**Crystals that contain niobium screened for a target formation energy**

Here the question is which of 14 crystals that contain niobium reaches a formation energy of -2.77 eV/atom within 0.10 eV/atom, answered by calculating one candidate at a time with RPA@r2SCAN in VASP. Prior to computing the properties, each structure was relaxed with r2SCAN.

Each candidate's mean atomic mass, known before the search, is shown below.

| candidate | mean atomic mass (u) |
|---|---|
| Nb4C3N (Fmm2) | 52.7 |
| NbNi (Pmma) | 75.8 |
| NbMoB4 (P6/mmm) | 38.7 |
| Zr3NbN4 (Pm-3m) | 52.8 |
| TaNb (Cmmm) | 136.9 |
| HfNbWC3 (P3m1) | 81.9 |
| Nb2Cr3Mo (R-3m) | 73.0 |
| K2TaNbO6 (Cm) | 44.8 |
| TiTaNb2C2 (P3m1) | 73.1 |
| TaNbCN (R3m) | 75.0 |
| Nb2Mo2CN3 (P3m1) | 54.0 |
| KNaNb2O6 (R3m) | 34.4 |
| NbInPt (half-Heusler) | 134.3 |
| NbAl (P4/mmm) | 59.9 |

In earlier results for crystals that contain niobium, a higher mean atomic mass usually came with a higher formation energy. Candidates were selected with this in mind. To begin, HfNbWC3 is taken, giving a formation energy of -0.54 eV/atom. The value lies above the target. The search therefore moves to KNaNb2O6, whose mean atomic mass of 34.4 u is lower, and obtains -2.67 eV/atom. Hence this crystal is the one being looked for, and no further candidates need to be examined.